## Choosing the strain along [001] under uniaxial stress that gives RuSi (CsCl type) a wanted volume per atom

Using RPBE in SIESTA 5.4.2, we look for the strain along [001] under uniaxial stress that brings the volume per atom of RuSi (CsCl type) to 12.81 Å³, within 0.02 Å³. What we have to work with is a fixed set of settings, namely -4.5, -3, -1.5 and 0 %.

Beginning at 0 %, the result is 12.91 Å³. What we have so far is too high. Physics helps here: stretching a crystal usually gives it more volume. Following that, the next setting is -1.5 %, and it gives 12.80 Å³. That result is within the tolerance, and the search ends.